Task: find the share of O replaced by S that brings the volume per atom of CaTiO3 (I4/mcm) to 19.54 Å³. The result may deviate by 0.40 Å³. We compute with PBEsol in the unnamed plane-wave code. The search is limited to the settings 0, 16.7, 50, 83.3 and 100 %.

We start at 0 %. The result is 11.05 Å³. An extreme setting was tried first. The value there is too low. Only one direction is left open. Setting 16.7 % is run next. It yields 13.73 Å³. The linear estimate from the last two runs is about 53 %. We run the nearest setting, 50 %. The result is 15.58 Å³. The direction was right, the step too short. We go on to 100 %. The value is 19.44 Å³. That lies within the tolerance. The search took four runs.